The aim is to find the biaxial strain in the (0001) plane at which AlN (wurtzite) has a maximum zone-centre phonon frequency without LO shift of 730 cm⁻¹, to within 1 cm⁻¹. The runs use PBEsol+D3(BJ) in Quantum ESPRESSO. Only a fixed set of settings can be run here: -2.4, -1.6, -0.8 and 0 %.

Run one is at −0.8 % and yields 737 cm⁻¹.

The value is above the target. To see which way the setting acts, we try −2.4 % and get 752 cm⁻¹.

The linear estimate from the last two runs is about −0.05 %. The closest available setting is 0 %, and it gives 730 cm⁻¹.

This meets the target, and we stop.